# Locating the biaxial strain in the (001) plane that yields the required density in ZrHf2TiN4 (P2/m)

The density of ZrHf2TiN4 (P2/m) is calculated at several values of biaxial strain in the (001) plane with PBEsol in GPAW, until it reaches 10.251 g/cm³ to within 0.020 g/cm³. Runs can be carried out at -2, -1, 0, +1 and +2 %, and nowhere in between.

The first run, at 0 %, gives 10.360 g/cm³.
At this stage the result is too high. It is known that stretching a crystal usually lowers its density, so the search moved to +1 %, which gave 10.241 g/cm³.
The result is within the tolerance, and no further runs are needed.